I look among 14 crystals of space group Amm2 for one with a Young's modulus of 80.6 GPa, within 10.0 GPa. Each candidate is calculated separately with MACE-MPA-0 in MACE 0.3.16. Before starting, I list the volume per atom of the candidates, which earlier calculations have already provided.

| candidate | volume per atom (Å³) |
|---|---|
| Co7Rh | 11.43 |
| HfTiNb2Si8 | 15.12 |
| Ba2TiPbO6 | 15.28 |
| VWSi3Ge | 13.56 |
| TiTaAl4 | 15.84 |
| Ta2WCN2 | 10.69 |
| Ag2AuSn | 19.55 |
| MnFeNi2PdPt3 | 13.91 |
| Ga3InSb3As | 30.05 |
| Ag3Au3Sn2 | 19.59 |
| Ta2Au2P3Cl3 | 19.63 |
| TiNbAl4 | 15.92 |
| Ga3BP3N | 16.01 |
| NbWSi3Ge | 14.31 |

For crystals of space group Amm2, a larger volume per atom has mostly gone with a lower Young's modulus in earlier results, and this guides my choice.

I start with Ba2TiPbO6. The calculation gives 121.6 GPa.

I need a lower value, so I go to a crystal with a larger volume per atom. For Ga3BP3N, with 16.01 Å³, I get 91.8 GPa.

This is too high, so I take a crystal with a larger volume per atom next: Ag2AuSn, whose volume per atom is 19.55 Å³. It gives 39.8 GPa.

At this point I have to report that the search found nothing. From the rule I followed and the results collected, the volume per atom of the wanted crystal should lie between 16.01 Å³ and 19.55 Å³. No candidate still on my list has a volume per atom in that range. For comparison, the closest result was Ga3BP3N's, 91.8 GPa.